Which of 14 crystals that contain zinc has a band gap of 1.46 eV, within 0.10 eV? The band gap is calculated for one candidate at a time, with PBEsol in Quantum ESPRESSO 7.5.

We start from known values of the formation energy. Earlier calculations give them for all candidates, as listed below.

```
candidate,formation energy (eV/atom)
Na2ZnGeO4 (C222_1),-1.746
Mg3ZnO4 (P4/mmm),-2.433
Zn2SeS (P-4m2),-0.735
HgZnTe2 (P4/mmm),-0.086
Zn4Cd6TeSe3S6 (P1),-0.619
Zn6SeSO4 (P-3m1),-0.902
ZnHg2PbTe4 (Aem2),-0.140
LiZnAlF6 (P312),-3.009
ZnGa4 (P4/nbm),0.038
Zn3Se2S (Imm2),-0.712
Na12Zn2SeS7 (P3m1),-1.048
MgZn2Se3 (Imm2),-0.835
CaZn2N2 (P-3m1),-0.502
ZnNiAg (P-62m),0.105
```

For crystals that contain zinc, earlier results link the formation energy and the band gap. A higher formation energy mostly means a smaller band gap. The choice of candidates follows this rule. The first candidate is ZnNiAg. Its band gap comes out at 0.00 eV. This is under the target. Next is Zn2SeS, with a lower formation energy of -0.735 eV/atom. The result is 1.55 eV. Zn2SeS gives 1.55 eV and meets the target. The search took two runs.